MgGeN2 (P3m1): adjusting thickness of a film with (11-20) faces to reach a wanted ionisation energy

To see at which thickness of a film with (11-20) faces MgGeN2 (P3m1) attains an ionisation energy of 5.27 eV, within 0.02 eV, we run a sequence of calculations with PBEsol in GPAW 26.7.0. The calculations are limited to a fixed set of settings, namely 4.8, 6.4, 8 and 9.6 Å, and no values in between are available.

Starting at 8 Å, we find 4.95 eV. The result lies below the target, and one run alone does not tell us the direction. At 6.4 Å we get 5.10 eV.

That moved toward the target without reaching it. The next run is further on, at 4.8 Å, and gives 5.28 eV. The result is close enough to the target of 5.27 eV, and no further runs are needed.

For reference, all of these runs are collected here in the order they were carried out.

```
thickness (Å)  ionisation energy (eV)
8                                4.95
6.4                              5.10
4.8                              5.28
```